The objective was a maximum atomic spin moment of 1.787 μB, within 0.100 μB, from one of 15 films with (110) faces. Candidates were calculated one after another in FLEUR MaX-R8.1 with LDA. The geometries used were taken from prior relaxations with PBEsol.

Earlier calculations had given the following values of density of states near the Fermi level for the candidates.

```
candidate       crystal structure                     film  DOS within 0.2 eV of the Fermi level (states/eV per atom)
Co(110)                         –   9 Å, Co at the surface                                                       1.18
Ni(110)                       fcc                    7.3 Å                                                       1.87
Fe2CoNi(110)               P4/mmm                    8.1 Å                                                       0.94
V2MnFe(110)                P4/mmm                    4.0 Å                                                       1.11
Al5Fe2Ni7(110)                  –  14 Å, Fe at the surface                                                       0.71
Ni4AuPt(110)                    –   8 Å, Au at the surface                                                       1.69
AlFe(110)               CsCl type                    8.0 Å                                                       1.10
FeRh2(110)                      –   8 Å, Fe at the surface                                                       1.46
Fe5Cu2(110)                     –  14 Å, Cu at the surface                                                       1.05
AlCo2Ru(110)                    –   8 Å, Ru at the surface                                                       1.34
RaMo2(110)                      –  11 Å, Mo at the surface                                                       7.25
MnZn(110)               CsCl type                    4.2 Å                                                       1.46
FePt(110)                  P4/mmm                   11.4 Å                                                       0.93
Fe2PdPt(110)                 Pmmm                    8.7 Å                                                       0.97
FeCoPt2(110)                    –   8 Å, Co at the surface                                                       1.24
```

The candidates were ordered using a trend found in earlier results for films with (110) faces: those with a higher density of states near the Fermi level mostly had a smaller maximum atomic spin moment.

1. The search started with RaMo2(110), which gave 0.000 μB.
2. Since the value fell short of the target, Ni(110) was chosen for its lower density of states near the Fermi level of 1.87 states/eV per atom. The result was 0.749 μB.
3. Too low. The next candidate, Al5Fe2Ni7(110), had a lower density of states near the Fermi level (0.71 states/eV per atom) and gave 2.857 μB.
4. A straight-line estimate through the two latest results pointed to a density of states near the Fermi level near 1.30 states/eV per atom. Among the candidates left, AlCo2Ru(110) (1.34 states/eV per atom) was closest. Its result was 1.015 μB.
5. By linear estimate, the target corresponded to a density of states near the Fermi level of about 1.08 states/eV per atom. AlFe(110) was the closest remaining match at 1.10 states/eV per atom and gave 1.761 μB.

This crystal satisfied the criterion, and the search was closed.